Tuning the density of Co2Ni3Si10 (R-3m) by biaxial strain in the (0001) plane

For Co2Ni3Si10 (R-3m), the biaxial strain in the (0001) plane that gives a density of 5.06 g/cm³, within 0.01 g/cm³, is sought with PBEsol calculations in VASP 6.6.1. Runs can be made at -1.6, -0.8, 0, +0.8 and +1.6 % and at no other settings.

Starting at 0 % gives 5.00 g/cm³.
So far the result is too low, and stretching a crystal usually lowers its density. The search therefore moves to -1.6 %: 5.11 g/cm³.
On a straight line through the last two points, the target lies at about -0.87 %. A run at the nearest setting, -0.8 %, gives 5.06 g/cm³.
This is within tolerance of the target, 5.06 g/cm³, and the search ends after three runs.